**A wanted ionisation energy among films that contain silicon: search notes**

Among 13 films that contain silicon, I want the one whose ionisation energy comes to 4.59 eV within 0.10 eV. The ionisation energy is calculated with PBE in Quantum ESPRESSO 7.5, candidate by candidate.

Earlier calculations give the following band gap for the candidates:

| candidate | crystal structure | film | band gap (eV) |
|---|---|---|---|
| Si4Ge(001) | C2/m | 8.3 Å, H-capped | 1.51 |
| SiC(110) | zinc blende | 12.3 Å, H-capped | 1.83 |
| SiGeO4(100) | Cmmm | 15.3 Å | 2.54 |
| PtSiS(001) | P2_13 | 11.7 Å | 0.57 |
| SiSnSeO3(100) | – | 9 Å, Se at the surface | 0.46 |
| Si3N4(0001) | – | 7 Å, N at the surface | 1.88 |
| Si3Sn(11-20) | P3m1 | 8.1 Å, H-capped | 1.51 |
| LaTaSi2O8(100) | I-4m2 | 3.5 Å | 1.76 |
| SiGeC(11-20) | P3m1 | 10.0 Å | 0.20 |
| ZnSiO3(100) | C2/m | 5.9 Å | 3.03 |
| Si2Sn(100) | C2/m | 18.5 Å, H-capped | 0.47 |
| SiPb(11-20) | wurtzite | 8.8 Å | 0.33 |
| SnSiO4(110) | I4_1/amd | 4.6 Å | 1.78 |

I go by a trend from earlier results for films that contain silicon: the ones with a larger band gap mostly also have a higher ionisation energy.

Run 1 is SiSnSeO3(100), giving 5.16 eV.

Too high. I switch to a smaller band gap, choosing SiGeC(11-20) at 0.20 eV: 4.61 eV.

This crystal meets the target of 4.59 eV, and the search is over.